Goal: find the thickness of a film with (001) faces at which HfO2 (I4_1/amd) has an electron affinity of 2.26 eV within 0.01 eV, using PBE calculations in VASP. Structures used here were relaxed beforehand with PBEsol. Sampling is restricted to 5.2, 7.8, 10.5 and 13.1 Å, with nothing in between.

At 7.8 Å, the first run gives 2.15 eV. One point cannot show which way raises the value, so a second run is made at 13.1 Å: 2.32 eV.

Between 7.8 Å and 13.1 Å the target is crossed. A run at 10.5 Å, in between, gives 2.26 eV. This falls within the tolerance, so the search for 2.26 eV ends with three runs.